## Searching sheets that contain sulfur for a wanted electron affinity

Among 13 sheets that contain sulfur, we look for one whose electron affinity comes to 5.13 eV, with a tolerance of 0.07 eV. We compute the electron affinity candidate by candidate, using r2SCAN+D3(BJ) in GPAW. The table below lists the band gap for each candidate, taken from earlier calculations.

```json
[
  {"candidate": "MnS2", "form": "single layer", "band gap (eV)": 0.814},
  {"candidate": "Sb2S2O", "form": "single layer", "band gap (eV)": 2.240},
  {"candidate": "Cu2WS4", "form": "single layer", "band gap (eV)": 1.761},
  {"candidate": "TiZnAs2S8", "form": "2 layers", "band gap (eV)": 0.615},
  {"candidate": "Nb2S5", "form": "single layer", "band gap (eV)": 1.085},
  {"candidate": "HfPtS4", "form": "single layer", "band gap (eV)": 1.107},
  {"candidate": "NbS2Br2", "form": "single layer", "band gap (eV)": 1.912},
  {"candidate": "As2S3", "form": "2 layers", "band gap (eV)": 2.326},
  {"candidate": "PtSn2S6", "form": "single layer", "band gap (eV)": 1.738},
  {"candidate": "GaS", "form": "turned 180°, S over a hollow", "band gap (eV)": 2.442},
  {"candidate": "Bi2S2O", "form": "2 layers", "band gap (eV)": 0.866},
  {"candidate": "HfSeS", "form": "5 layers", "band gap (eV)": 0.925},
  {"candidate": "WMoSe2S2", "form": "3 layers", "band gap (eV)": 1.129}
]
```

Earlier results for sheets that contain sulfur show that those with a larger band gap mostly have a smaller electron affinity. I use this to guide the choice.

We start with PtSn2S6, whose electron affinity comes out at 4.90 eV. This is below the target, so we pick a crystal with a smaller band gap next: WMoSe2S2, with a band gap of 1.129 eV. It gives 4.15 eV. With WMoSe2S2, the result moves the wrong way, contrary to the rule of thumb. This shows that more than the band gap matters, so we keep searching. With the result below the target, we turn to a smaller band gap. The candidate TiZnAs2S8 has a band gap of 0.615 eV and gives 5.56 eV. We fit a straight line to the last two results and obtain a band gap of about 0.772 eV for the target. The closest remaining candidate, MnS2 with 0.814 eV, gives 5.29 eV. A linear estimate from the last two results points to a band gap of about 0.932 eV. HfSeS comes closest among those left, with 0.925 eV, and gives 5.15 eV. This matches 5.13 eV within the tolerance, so the search ends here after five runs.